The runs below seek the strain along [100] under uniaxial stress at which TiTa2NbO8 (Immm) has a volume per atom of 11.94 Å³, within 0.01 Å³. All of them were carried out with PET-OMat-S in UPET 0.3.1. Because runs are possible only at 0, +1, +2 and +3 %, any setting outside this list lies beyond what the data set can address.

The first run, at 0 %, gives 11.86 Å³.
The result up to here was too low. Given that stretching a crystal usually gives it more volume, the appropriate next setting was +1 %, and it gave 11.90 Å³.
From a straight line through the previous two points, the target should lie at about +2.0 %. The run at +2 %, the closest setting available, returns 11.93 Å³.
With this the search was complete, since the result is within the tolerance.